Which strain along [100] under uniaxial stress gives TaAlRu2 (P4/mmm) a transverse strain of -0.428 %, within 0.040 %? This is found by calculation, with PET-OMAD-S in UPET. The choice is restricted to -1.5, -0.75, +0.75 and +1.5 %.

Starting at -1.5 %, the value comes out at 0.409 %. So far the result is too high. It is known that a crystal that is stretched in one direction usually shrinks across it. The search therefore moves to +0.75 %, which gives -0.203 %. Drawing a straight line through the last two results puts the target near +1.58 %. At +1.5 %, the nearest available, the value is -0.409 %. The result is within the tolerance. The search is complete after three runs.